### Which biaxial strain in its plane gives Al2SeS (single layer) the film height we want

Here's the question. At what biaxial strain in its plane does the film height of Al2SeS (single layer) reach 4.727 Å, within 0.005 Å? We answer it with revPBE calculations in GPAW. We can't pick any setting we like. We can run at 0, +1, +2 and +3 %, and only there.

We start at +1 %. That gives 4.800 Å.

The value is too high. To see which way it moves, we need a second run. At +3 % it's 4.727 Å.

That is within the tolerance. We stop here.